# Matching a required minimum direct gap among crystals that contain carbon

Calculations with PBE in Quantum ESPRESSO, made for one candidate at a time, are to find which of 11 crystals that contain carbon has a minimum direct gap of 5.629 eV, within 0.200 eV.

The table below lists the mean nearest-neighbour distance of each candidate, taken from calculations made earlier.

| candidate | mean nearest-neighbour distance (Å) |
|---|---|
| Rb4AuIrC4 (P-3m1) | 2.201 |
| MnCO3 (R-3c) | 1.479 |
| Rb4AuRhC4 (P-3m1) | 2.202 |
| CO2 (I-4m2) | 1.399 |
| MgCO3 (R-3c) | 1.462 |
| Rb2PtC2 (P-3m1) | 2.188 |
| Li2CO3 (P6_3/mcm) | 1.586 |
| VGaC2 (P3m1) | 1.930 |
| Si2GeC5 (Cm) | 1.749 |
| Si3GeC4 (P3m1) | 1.905 |
| Li4SiCO6 (C2) | 1.622 |

For crystals that contain carbon, previous results indicate that the minimum direct gap is mostly smaller where the mean nearest-neighbour distance is larger. The search uses this to select candidates.

1. For Rb4AuRhC4, the first candidate, the calculated minimum direct gap is 0.640 eV.
2. This is too low, so a crystal with a smaller mean nearest-neighbour distance comes next: MnCO3, with a mean nearest-neighbour distance of 1.479 Å. It gives 2.484 eV.
3. The value falls short of the target, so the search moves to a smaller mean nearest-neighbour distance, taking CO2 (1.399 Å). Its result is 8.004 eV.
4. By a linear estimate, a mean nearest-neighbour distance of about 1.433 Å should meet the target. Among the remaining crystals, MgCO3 lies nearest with 1.462 Å. Its result is 5.669 eV.

The value matches 5.629 eV within the tolerance, so this is the crystal sought.